Out of 8 films with (11-20) faces, we want the one with a net spin moment per atom of 0.99 μB within 0.01 μB. The net spin moment per atom comes from PW91 calculations in SIESTA, done candidate by candidate. Before these calculations, all structures had been relaxed with PBEsol. Before starting, it helps to have the density of states near the Fermi level of each candidate at hand. These values come from earlier calculations:

| candidate | crystal structure | film | DOS within 0.2 eV of the Fermi level (states/eV per atom) |
|---|---|---|---|
| Fe2TeSe(11-20) | P-6m2 | 5.8 Å | 1.0 |
| Fe2Ni2AsP(11-20) | R-3m | 7.4 Å | 0.6 |
| FeCo3Ni3Pd2(11-20) | – | 8 Å, Fe at the surface | 1.1 |
| Co3Ni3Pd2Pt(11-20) | – | 8 Å, Pt at the surface | 1.2 |
| InCo3Ni3Pd2(11-20) | – | 8 Å, In at the surface | 1.2 |
| CoNiPd(11-20) | – | 8 Å, Pd at the surface | 1.2 |
| MnPdTe2(11-20) | P-3m1 | 8.3 Å | 0.5 |
| FeMo2(11-20) | CdI2 type | 10.9 Å | 0.8 |

Among films with (11-20) faces, a higher density of states near the Fermi level mostly goes with a larger net spin moment per atom, according to earlier results. This tells us where to look first.

Our first calculation is for Fe2TeSe(11-20): 0.94 μB. That is too low, so next we take a crystal with a higher density of states near the Fermi level: Co3Ni3Pd2Pt(11-20), whose density of states near the Fermi level is 1.2 states/eV per atom. It gives 0.99 μB. This is within the tolerance, so the search ends with this crystal after two runs.